Task: among 11 crystals that contain titanium, find one with an effective electron mass of 0.8 mₑ, within 0.1 mₑ. Each candidate is calculated separately with LDA in GPAW. Before these calculations, the structures had been relaxed with another method, PBEsol. From earlier calculations, the band gap is already known for each candidate:

| candidate | structure | band gap (eV) |
|---|---|---|
| Ti4PdPt3Ge4 | P-43m | 0.85 |
| TiGeO4 | F-43m | 4.22 |
| CdTiO3 | R-3 | 2.91 |
| TiGe2O6 | C2 | 4.06 |
| TiGeO4 | C2 | 3.97 |
| Ca2TiGeN4 | I-4 | 2.74 |
| BaSrTi2O6 | R3m | 2.08 |
| Li4ZrTiO6 | C2 | 2.93 |
| BaTiAl2O6 | P4/mmm | 0.40 |
| Sr2TiPbO6 | P4mm | 0.78 |
| BaTiO3 | P4mm | 1.77 |

For crystals that contain titanium, the band gap and the effective electron mass mostly rise together in earlier results, with a larger band gap going with a larger effective electron mass. The choice below follows this. Starting with Li4ZrTiO6, the result is 1.0 mₑ. With the value above the target, Ca2TiGeN4 is chosen for its smaller band gap of 2.74 eV. It yields 1.0 mₑ. The result is too high, so the search moves to a smaller band gap. For BaSrTi2O6, with 2.08 eV, the value is 0.7 mₑ. This crystal matches the target of 0.8 mₑ within the tolerance, so it is the one we were looking for.